**Determining the strain along [0001] under uniaxial stress needed for a given mean nearest-neighbour distance of AlInSbAs (R3m)**

We wish to determine the strain along [0001] under uniaxial stress that brings the mean nearest-neighbour distance of AlInSbAs (R3m) to 2.555 Å, to within 0.001 Å. The calculations are made in VASP with r2SCAN. The available settings are limited to -1.5, -1, -0.5 and 0 %, and the answer must be sought among these.

To begin with, we try 0 %, and the result is 2.558 Å.

The current value is too high. From physics we expect the following: stretching a crystal usually moves its atoms apart. Following this, we continue with −0.5 % and obtain 2.555 Å.

This is within the tolerance of the target, so the search ends here after two runs.